### Finding a target formation energy among crystals that contain mercury

Our goal is a formation energy of -0.105 eV/atom, within 0.020 eV/atom, among 9 crystals that contain mercury. We compute the formation energy of one candidate after another with PBE in Quantum ESPRESSO 7.5. The mean atomic mass is known for all candidates. The table collects it.

| candidate | mean atomic mass (u) |
|---|---|
| MnHgTe2 (R3m) | 128 |
| Zn3HgTe2Se2 (P3m1) | 101 |
| ZnHg4S5 (R3m) | 103 |
| MnHg (CsCl type) | 128 |
| MgHg2Te2Se (I-4m2) | 127 |
| ZnHg4Se5 (R3m) | 126 |
| TaHgO3 (cubic perovskite) | 86 |
| MnHg5Te4Se2 (Cm) | 144 |
| ZnCd4HgS6 (Cm) | 76 |

For crystals that contain mercury, earlier results link a higher mean atomic mass to a higher formation energy in most cases. We let this steer the search.

Our first choice, ZnHg4Se5, yields -0.279 eV/atom. Too low. A higher mean atomic mass should help, so we try MnHgTe2 (128 u) and get -0.117 eV/atom. So this is the crystal we want. The search takes two runs in total.